Task: among 8 crystals of space group R3m, find one with a maximum zone-centre phonon frequency without LO shift of 288.7 cm⁻¹ ± 20.0 cm⁻¹. Each candidate is calculated separately with revPBE+D3(BJ) in VASP. Earlier calculations give the following mean nearest-neighbour distances for the candidates.

```
candidate  mean nearest-neighbour distance (Å)
MgSnN2                                  2.0441
ZnCdTeSe                                2.5362
AlCuSeS                                 2.2527
AlAgSeS                                 2.3037
In2TeSe                                 2.7518
NaAlSeS                                 2.3249
Al2TeSe                                 2.5389
ZnHgTeS                                 2.4516
```

Among crystals of space group R3m, a larger mean nearest-neighbour distance has mostly gone with a lower maximum zone-centre phonon frequency without LO shift in earlier results, and the search uses this.

1. The calculation for MgSnN2, the first candidate, yields 661.9 cm⁻¹.
2. Above the target. Next is ZnCdTeSe, whose mean nearest-neighbour distance is larger at 2.5362 Å, with a result of 213.3 cm⁻¹.
3. The linear estimate is a mean nearest-neighbour distance of about 2.4535 Å. Of the remaining candidates, ZnHgTeS comes closest with 2.4516 Å, and it gives 297.2 cm⁻¹.

The crystal fits the target 288.7 cm⁻¹. The search is finished.